### Target volume per atom of ZrMoP2 (Imm2): scan over strain along [001] under uniaxial stress

Calculations with PET-OMAD-S in UPET 0.3.1 were run for ZrMoP2 (Imm2) to find the strain along [001] under uniaxial stress giving a volume per atom of 15.964 Å³, within 0.008 Å³. The available settings were 0, +0.5, +1 and +1.5 %, and no runs were made at other values.

The first run, at 0 %, gave 15.947 Å³. Because stretching a crystal usually gives it more volume, a value that was too low pointed towards +1 %. The run at +1 % gave 16.020 Å³.

With the target lying between the runs at 0 % and +1 %, the next setting was +0.5 %. The result was 15.985 Å³. No setting met the requirement. The neighbouring settings 0 % and +0.5 % gave results on either side of 15.964 Å³, and both were outside the tolerance. 0 % came closest, at 15.947 Å³, and linear interpolation placed the target at roughly +0.22 %.